Our aim was to tune the isotropic strain until the shortest interatomic distance of BeS (zinc blende) came within 0.004 Å of 2.143 Å. All runs were done in the unnamed code with PBE. Our choice was restricted to the settings we could actually run, which were -0.66, 0, +1.41 and +2.97 %.

At 0 %, the result is 2.111 Å.

Our current value is too low. From physics we expect that stretching the lattice lengthens the bonds. Following that, we chose +1.41 %, and it gave 2.141 Å. This meets the target of 2.143 Å within the tolerance, which ends the search.